The target is a volume per atom of 12.520 Å³ for BaTiO3 (P4mm), within 0.020 Å³. The setting to vary is biaxial strain in the (110) plane. Each run uses r2SCAN in the unnamed code. The settings at which a calculation may be performed are restricted to -2.4, -1.6, -0.8 and 0 %.

Start at −1.6 %. The result is 12.669 Å³. So far the result was too high. It is known that stretching a crystal usually gives it more volume. That pointed to −2.4 % as the next setting. The run gave 12.518 Å³. The value is close enough to the target. No further runs are needed.